Search log for GeO2 (rutile): which strain along [001] under uniaxial stress gives an isotopically pure lattice thermal conductivity at 300 K of 50.3 W/(m K), with a tolerance of 0.2 W/(m K)? Each point is a PBEsol calculation in GPAW. Runs can be done at -3, -2, -1 and 0 % only.

The search starts at 0 %, which gives 46.8 W/(m K).

With the starting run at the edge of the range and its value too low, all remaining candidates lie on one side. Result for -2 %: 50.2 W/(m K).

That is within tolerance, so the search stops here.